Which of 11 crystals of space group F-43m has a density of 9.77 g/cm³, within 0.30 g/cm³? The density is calculated with PET-MAD-S 1.6 in UPET for one candidate at a time.

The mean atomic mass of each candidate is already known and is listed below.

```
candidate    mean atomic mass (u)
MgSc4ZnSe8                   64.4
Na2AuSn                      90.4
CuAgPdSb                     99.9
Li2InPd                      58.8
GaAgAu2                     142.9
KNaNiF6                      26.1
CaSO4                        22.7
TiSiO4                       23.3
HfTiSnPbO6                   64.8
CsRbInCuCl6                  60.9
InBTeF4                      47.0
```

For crystals of space group F-43m, earlier results indicate that the mean atomic mass and the density mostly rise together: a higher mean atomic mass tends to accompany a higher density. The choice of candidates follows this.

The first candidate is TiSiO4, with a density of 1.90 g/cm³.

The result lies below the target. The search therefore moves to CuAgPdSb, whose mean atomic mass is higher at 99.9 u, and obtains 9.83 g/cm³.

This is the crystal that was looked for, and the search ends.